The question was which of 11 films with (100) faces had a maximum atomic spin moment of 1.557 μB, within 0.100 μB. The maximum atomic spin moment was calculated for one candidate at a time with r2SCAN in the unnamed code. The mean nearest-neighbour distance of each candidate was already known from earlier calculations and is listed below.

| candidate | crystal structure | film | mean nearest-neighbour distance (Å) |
|---|---|---|---|
| Zr3MnCo2B3C3(100) | – | 10 Å, Mn at the surface | 1.81 |
| TiNbO4(100) | I-4m2 | 5.9 Å | 1.90 |
| BaY2NiO5(100) | Immm | 3.7 Å | 2.17 |
| VO2(100) | Pnma | 4.6 Å | 1.78 |
| Sr2Fe2Se2OF2(100) | I4/mmm | 4.0 Å | 2.31 |
| MnGaNi2(100) | – | 8 Å, Mn at the surface | 2.47 |
| ScMnGa2Ni4(100) | – | 8 Å, Sc at the surface | 2.47 |
| CaRuO3(100) | Pnma | 11.1 Å | 2.02 |
| FeCo(100) | – | 8 Å, Fe at the surface | 2.39 |
| VNi4Si2Ge(100) | – | 9 Å, V at the surface | 2.32 |
| TiTa3NbC5(100) | – | 9 Å, Ti at the surface | 2.09 |

For films with (100) faces, a larger mean nearest-neighbour distance had mostly coincided with a larger maximum atomic spin moment in earlier results, so candidates were selected with this in mind.

For the first candidate, ScMnGa2Ni4(100), the calculation gave a maximum atomic spin moment of 3.506 μB. The result was too high. A candidate with a smaller mean nearest-neighbour distance was therefore chosen, TiTa3NbC5(100) at 2.09 Å, and it gave 0.206 μB. A straight line through the last two results placed the target at a mean nearest-neighbour distance of about 2.25 Å. Of the remaining candidates, Sr2Fe2Se2OF2(100) came nearest, with 2.31 Å, and gave 3.388 μB. From the last two results, a straight line suggested a mean nearest-neighbour distance of about 2.18 Å. Among those left, BaY2NiO5(100) was nearest at 2.17 Å, and its result was 1.601 μB. This was the crystal that had been sought, and the search ended there.